For 10 molybdenum-doped crystals, the question is which one reaches a substitution energy of 0.259 eV within 0.060 eV. One candidate after another is calculated with MACE-MPA-0, using MACE 0.3.16.

For each candidate, the distance to the site's neighbours is known from earlier calculations and is given here.

| candidate | crystal structure | defect | mean distance to neighbours (Å) |
|---|---|---|---|
| Fe | bcc | Mo-doped, cell of 32 atoms | 2.512 |
| Ti3WC4 | R-3m | Mo-doped, cell of 32 atoms | 2.164 |
| Nb2VCN2 | P-6m2 | Mo-doped, cell of 24 atoms | 2.155 |
| Ru3Re | P6_3/mmc | Mo-doped, cell of 24 atoms | 2.728 |
| WB4 | Immm | Mo-doped, +1.5% biaxial strain in the (001) plane, cell of 30 atoms | 2.280 |
| Ti2NbAlC2 | P3m1 | Mo-doped, cell of 48 atoms | 2.228 |
| TaC | WC type | Mo-doped, cell of 36 atoms | 2.252 |
| Ta3NbN4 | Pmm2 | Mo-doped, cell of 32 atoms | 2.245 |
| Ti3NbCN3 | R3m | Mo-doped, cell of 32 atoms | 2.173 |
| TaNbC2 | R-3m | Mo-doped, cell of 28 atoms | 2.248 |

Among molybdenum-doped crystals, a larger distance to the site's neighbours has mostly gone with a lower substitution energy in earlier results. The choice of candidate follows this.

Calculation begins with Mo-doped Ti3WC4, which gives 1.414 eV.

This is too high, so a crystal with a larger distance to the site's neighbours comes next: Mo-doped WB4, whose distance to the site's neighbours is 2.280 Å. It gives −0.686 eV.

According to a linear estimate from the last two results, the target corresponds to a distance to the site's neighbours of about 2.228 Å. The nearest remaining candidate is Mo-doped Ti2NbAlC2, at 2.228 Å, which yields 0.962 eV.

Too high a result leads to Mo-doped TaC, a candidate with a larger distance to the site's neighbours (2.252 Å). The calculation gives 0.225 eV.

The result matches the target of 0.259 eV within the tolerance, so this is the crystal that was looked for.